Screening of crystals that contain carbon by mean nearest-neighbour distance

Which of 10 crystals that contain carbon has a mean nearest-neighbour distance of 2.3419 Å, within 0.0300 Å? The mean nearest-neighbour distance is calculated with PET-MAD-S 1.6 in UPET, one candidate at a time. For all candidates, the mean atomic mass is known in advance:

| candidate | structure | mean atomic mass (u) |
|---|---|---|
| Nb2CS | Imm2 | 57.47 |
| W2C | Pbcn | 126.56 |
| Ti4TaC5 | I4/mmm | 43.25 |
| Ta2NbC3 | R32 | 81.81 |
| HfTi4CN4 | R3m | 43.80 |
| Nb5MoAs3C3 | P3m1 | 68.44 |
| Si3Ge2C7 | Cm | 26.13 |
| TaNb2C3 | P-6m2 | 67.13 |
| Si5C3 | P3m1 | 22.06 |
| BaMgC4 | Cmmm | 34.95 |

Among crystals that contain carbon, a higher mean atomic mass has mostly gone with a larger mean nearest-neighbour distance in earlier results, and the search uses this as a guide.

The search begins with HfTi4CN4. Its mean nearest-neighbour distance is 2.1446 Å.

Being below the target, this calls for a higher mean atomic mass. Nb5MoAs3C3, at 68.44 u, gives 2.3391 Å.

Nb5MoAs3C3 meets the target with 2.3391 Å, after two runs.